Picking out one of the crystals that contain germanium by its minimum direct gap

The task: find, among 10 crystals that contain germanium, a crystal whose minimum direct gap is 0.792 eV, within 0.070 eV. Each candidate gets its own HSE06 calculation in VASP 6.6.1. All structures here are relaxed beforehand with r2SCAN+rVV10. For each candidate, the table gives the known mean atomic mass.

```
candidate,structure,mean atomic mass (u)
GeSb2Se4,R3m,90.3
ScGeBi3Te7,P3m1,136.5
In2Ge2O5,P-3m1,50.5
GeSnS4,P-3m1,53.3
InGe2SbSe5,P3m1,86.3
Ge4Te3Se,Pmc2_1,94.0
HfTi2GeO8,Pmm2,39.6
GeH4,C2/c,15.3
GeBiSbTe4,Pm,130.5
SiGe3,Imm2,61.5
```

For crystals that contain germanium, earlier results link a higher mean atomic mass to a smaller minimum direct gap in most cases. We let this steer the search.

We start with In2Ge2O5, whose minimum direct gap comes out at 1.204 eV.

The value is too high. Next comes SiGe3, whose mean atomic mass of 61.5 u is higher, and it gives 0.771 eV.

This is the crystal we are looking for, so the search stops here.